### Setting the thickness of a hydrogen-capped film with (11-20) faces to reach a chosen electron affinity in SiGe (wurtzite)

The aim is to find the thickness of a hydrogen-capped film with (11-20) faces that gives SiGe (wurtzite) an electron affinity of 3.41 eV, to within 0.02 eV. We run calculations with PBEsol in VASP 6.6.1 to find it. The structures used here come from an earlier relaxation with PBE. Only the following settings are possible for the runs: 5.9, 7.9, 9.9 and 11.9 Å.

At 9.9 Å, the first run gives 3.33 eV. The value is too low. With only one run, we do not know which direction helps. We try 11.9 Å next and get 3.40 eV. This is within the tolerance of the target, so the search ends.